### Which biaxial strain in the (111) plane brings the band gap of GaP (zinc blende) to its target value

We have been determining, by calculation with PBEsol in Quantum ESPRESSO, which biaxial strain in the (111) plane gives GaP (zinc blende) a band gap of 1.09 eV to within 0.02 eV. The calculations could only be carried out at -3, -2, -1 and 0 %, so the answer has to be read from these settings.

We began at 0 % and obtained 1.46 eV. After the first run, made at an extreme of the range, came out too high, the direction of the search was fixed, and the following run at -2 % produced 1.26 eV. Following a straight line through the previous two results, we expected to meet the target at about -3.7 %. The closest available setting, -3 %, gave 1.10 eV. The run at -3 % gave 1.10 eV, which satisfies the target of 1.09 eV. In total the search took three runs.